For HfO2 (P4_2/nmc), the pressure giving a maximum zone-centre phonon frequency without LO shift of 679.7 cm⁻¹ (within 1.0 cm⁻¹) is determined by a series of PBEsol runs in VASP. Calculations are available for 0, 2.5, 5 and 7.5 GPa only.

A first run at 0 GPa gives 674.1 cm⁻¹. The first run was made at the extreme setting and gave a value that is too low, so only settings on one side remain. The next run, at 2.5 GPa, gives 680.3 cm⁻¹. This is within the tolerance, and the search is ended. An interpolation between the runs gives about 2.26 GPa as the setting for exactly 679.7 cm⁻¹.